### How we picked a crystal by its effective electron mass from crystals that contain aluminium

We had 9 crystals that contain aluminium and wanted one with an effective electron mass of 0.136 mₑ, give or take 0.020 mₑ. Each candidate took its own r2SCAN calculation in VASP, one after the other.

Earlier calculations had already given us the minimum direct gap of all the candidates. They are listed here.

| candidate | minimum direct gap (eV) |
|---|---|
| Al5GaN6 (Amm2) | 3.4 |
| MgAl2O4 (spinel) | 6.2 |
| MgAl2Se4 (I-42m) | 2.8 |
| BaZrAl2O6 (P4/mmm) | 2.5 |
| AlIn2N3 (Immm) | 1.7 |
| Al2Ga4As3P3 (P3m1) | 1.2 |
| AlGa3InAs4P (Cm) | 1.0 |
| Mg4ScAlO7 (P6_3/mmc) | 4.2 |
| Al2TeSe4 (I4/m) | 2.1 |

Earlier work on crystals that contain aluminium had shown that a larger minimum direct gap mostly meant a larger effective electron mass, so we chose accordingly.

Our first calculation was for MgAl2Se4 and gave an effective electron mass of 0.216 mₑ.

It was too high, so we went for a crystal with a smaller minimum direct gap. That was Al2TeSe4, at 2.1 eV, and it came out at 0.716 mₑ.

The result for Al2TeSe4 moved away from the target, against the rule of thumb, so minimum direct gap was not all that mattered. We went on with the search. Since the result was above the target, we moved to a smaller minimum direct gap and took AlGa3InAs4P (1.0 eV), which gave 0.075 mₑ.

Going by a straight line through the two latest results, we wanted a minimum direct gap near 1.1 eV. That pointed to Al2Ga4As3P3, with 1.2 eV, which gave 0.147 mₑ.

So this crystal was the one, and the search ended.